Adjusting pressure to reach a set mean nearest-neighbour distance in PdS (P4_2/m)

At which pressure would the mean nearest-neighbour distance of PdS (P4_2/m) come to 2.2877 Å, within 0.0030 Å? This was determined by PBE calculations in VASP 6.6.1. The workflow allowed runs at 0, 3, 6 and 12 GPa and at no other settings.

At 0 GPa, the first run gave 2.3465 Å. Because pressure usually brings the atoms closer together, a result that was too high indicated which side to search next. The workflow ran 3 GPa and obtained 2.3308 Å. Following a straight line through the last two points, the target was expected at about 11.2 GPa. The next run, at 12 GPa, gave 2.2876 Å. The result lay close enough to the target of 2.2877 Å, so the search stopped here.